Target: volume per atom of ZnHgS2 (Cm) equal to 21.974 Å³ ± 0.020 Å³, varying the biaxial strain in the (010) plane. Method: PBEsol+D3(BJ), run in SIESTA 5.4.2. Only the settings -1.5, -0.75, 0, +0.75 and +1.5 % can be computed.

The search begins at -1.5 %, where the value obtained is 21.621 Å³.

It is known that stretching a crystal usually gives it more volume. With the present value too low, the next run uses 0 % and gives 21.839 Å³.

Assuming a straight line through the last two results, the target lies near +0.93 %. The run is made at the closest available setting, +0.75 %, and gives 21.960 Å³.

The deviation from 21.974 Å³ is within the tolerance. The search is complete after three runs.